## YNbO4 (Cmmm): solving for the pressure at a wanted lattice parameter b

Target: lattice parameter b of YNbO4 (Cmmm) equal to 6.9676 Å within 0.0070 Å, varying pressure. Method PBEsol, code CP2K. There are no runs outside 0, 2.5, 5 and 7.5 GPa, so intermediate settings cannot be checked.

I began at 5 GPa and got 7.0038 Å.

The value so far is too high. Since pressure usually shortens the lattice parameters, the next setting to try is 7.5 GPa, which gives 6.9638 Å. That is close enough to 6.9676 Å to be within the tolerance, so no further runs are needed.